Finding a wanted lattice parameter b among crystals of space group Fmm2 that contain phosphorus

My question here is which of 10 crystals of space group Fmm2 that contain phosphorus reaches a lattice parameter b of 8.748 Å, with a tolerance of 0.040 Å. I answered it by calculating candidates one after another with SevenNet-l3i5 in SevenNet 0.13.0. To guide the search, I use the mean atomic mass, which is known for all candidates and given below.

| candidate | mean atomic mass (u) |
|---|---|
| Al2In2As3P | 67 |
| Al2GaIn5P8 | 59 |
| Al2Ga2PN3 | 33 |
| Al2In2AsP3 | 56 |
| Ga3InSb2P2 | 79 |
| AlIn3As2P2 | 73 |
| Al2Ga2AsP3 | 45 |
| Al2Ga2As3P | 56 |
| Al4P2TeSe | 47 |
| Al3InAs2P2 | 51 |

To choose among the candidates, I rely on a trend seen in earlier results for crystals of space group Fmm2 that contain phosphorus: where the mean atomic mass is higher, the lattice parameter b is mostly larger as well.

The first candidate is Al4P2TeSe, with a lattice parameter b of 10.100 Å. Too high. The next choice is therefore Al2Ga2PN3, with a lower mean atomic mass of 33 u. Its result is 6.712 Å. From the last two results, a linear estimate gives a mean atomic mass of about 41 u for the target. The candidate left with the closest mean atomic mass is Al2Ga2AsP3 (45 u), and it gives 7.865 Å. The search therefore ends without a match. Taken together with the rule I followed in choosing candidates, the results so far place the wanted crystal at a mean atomic mass between 45 u and 47 u, yet none of the candidates I have not tried falls in that interval. The nearest result came from Al2Ga2AsP3, at 7.865 Å.